**Finding the biaxial strain in the (110) plane that gives KTaO3 (cubic perovskite) a chosen volume per atom**

Calculations with r2SCAN in VASP 6.6.1 seek the biaxial strain in the (110) plane at which the volume per atom of KTaO3 (cubic perovskite) equals 12.94 Å³, within 0.03 Å³. Calculations are available only at -2, -1, 0, +1 and +2 %.

The first run is made at -2 %. The result is 12.42 Å³. The result so far was too low. Since stretching a crystal usually gives it more volume, the next run used 0 %. It gave 12.76 Å³. A straight line through the last two runs reaches the target at about +1.1 %. The nearest available setting is +1 %. It gives 12.93 Å³. The target is reached at +1 %, with 12.93 Å³.